The target is a formation energy of −0.284 eV/atom for In8SbAsP6 (Cm), within 0.008 eV/atom, and the setting to find is the share of In replaced by Ga. The runs used MACE-MPA-0 in MACE. The available settings for runs are 0, 25, 62.5, 75 and 100 %, and no others.

Starting at 75 % gives −0.303 eV/atom. The value lies below the target. To learn which way to go, a second run was made at 100 %, giving −0.363 eV/atom.

A straight line through the last two runs reaches the target at about 67 %. The nearest available setting is 62.5 %, which gives −0.284 eV/atom. That is close enough to −0.284 eV/atom, so no further runs are needed.